We want to find, among 9 crystals of space group P3m1 that contain sulfur, one whose minimum direct gap is 0.72 eV to within 0.04 eV. Each candidate is calculated in turn with PBE in GPAW. Before these calculations, all structures were relaxed with PBEsol. The mean atomic mass is already known for every candidate and is listed below.

| candidate | mean atomic mass (u) |
|---|---|
| Mg3Zn2CdS6 | 42 |
| MgZnHgS3 | 64 |
| MgCdSeS | 62 |
| Zn4SeS3 | 55 |
| Zn3Pb3Se5S | 104 |
| CdPbS2 | 96 |
| ZnHgPbS3 | 95 |
| MgCd5S6 | 65 |
| Be3HgTe2S2 | 68 |

For crystals of space group P3m1 that contain sulfur, earlier results suggest that the mean atomic mass and the minimum direct gap mostly move in opposite directions, so those with a higher mean atomic mass tend to have a smaller minimum direct gap. This guides the choice.

For MgCd5S6, the first candidate, the calculation yields 1.40 eV.

Because the result is too high, we choose ZnHgPbS3 next, whose mean atomic mass of 95 u is higher. Its value is 0.83 eV.

A linear estimate based on the last two results points to a mean atomic mass of about 101 u. Among the candidates still open, Zn3Pb3Se5S (104 u) is nearest, giving 0.75 eV.

Since the result agrees with the target value, 0.72 eV, within the tolerance, this is the crystal we wanted.